## Finding the pressure that gives CoW5 (Cmmm) a chosen maximum atomic spin moment

For CoW5 (Cmmm), what pressure gives a maximum atomic spin moment of 1.20 μB within 0.01 μB? Calculations with WC, done in FLEUR MaX-R8.1, will tell us. Keep in mind that a different method, PBEsol, was used to relax the crystal structures before these calculations were done. The available settings are 0, 2.5, 5 and 7.5 GPa. Any answer therefore has to be one of these values.

We begin at 0 GPa and obtain 1.28 μB.

We started at the edge of the range of settings. That result was too high, which left only the settings on one side as candidates. Of these, 5 GPa came next, with a result of 1.22 μB.

Assuming the result changes linearly through the last two runs, the target lies at about 6.7 GPa. Using the nearest possible setting, 7.5 GPa, we obtain 1.19 μB.

The value is within the tolerance, which completes the search after three runs.